**TaCr2 (P6_3/mmc): choice of biaxial strain in the (11-20) plane for a target density**

For TaCr2 (P6_3/mmc), the biaxial strain in the (11-20) plane is varied until the density comes within 0.020 g/cm³ of 11.235 g/cm³. All runs use PBE in VASP. The choice of setting is limited to -1.2, 0, +1.2 and +2.4 %.

Starting at 0 % gives a value of 11.361 g/cm³. The value so far is too high. It is known that stretching a crystal usually lowers its density. The next setting is therefore +1.2 %. It gives 11.225 g/cm³. The result meets the target within the tolerance. No further runs are needed. Interpolating between runs gives about +1.11 % for exactly 11.235 g/cm³.